Search for the biaxial strain in the (0001) plane that brings the volume per atom of Ag (hcp) to 17.62 Å³, within 0.05 Å³, using PBE+D3(BJ) calculations in Quantum ESPRESSO 7.5. Possible settings for the runs: -1.5, 0, +1.5 and +3 % only.

Began at -1.5 % and got 16.67 Å³. As the value is too low and stretching a crystal usually gives it more volume, the search moves to 0 %. This gives 16.97 Å³. From a linear estimate the target lies at about +3.3 %. The run at +3 %, as near as is available, gives 17.60 Å³. That meets the target of 17.62 Å³ within tolerance. No further runs needed.